One at a time, 10 crystals of space group R-3m that contain molybdenum are calculated with PBE in VASP until one shows a Fermi velocity of 6.283 ×10⁵ m/s, within 0.090 ×10⁵ m/s.

For each candidate, earlier calculations give the mean nearest-neighbour distance shown in the table.

```
candidate  mean nearest-neighbour distance (Å)
ReMo                                     2.793
ZrMoSi2                                  2.556
TiMoC2                                   2.166
ZrMoN2                                   2.228
FeMo                                     2.662
AlMo                                     2.786
Mo2N                                     2.150
IrMo                                     2.760
NbMo                                     2.740
TaMoC2                                   2.213
```

The choice is guided by earlier results for crystals of space group R-3m that contain molybdenum: in these, a larger mean nearest-neighbour distance mostly comes with a higher Fermi velocity.

Calculated first, NbMo gives 5.736 ×10⁵ m/s. With the result below the target, ReMo is chosen for its larger mean nearest-neighbour distance of 2.793 Å. It gives 6.316 ×10⁵ m/s. Since this is within the tolerance of the target value, this crystal is the one that was looked for, found after two runs.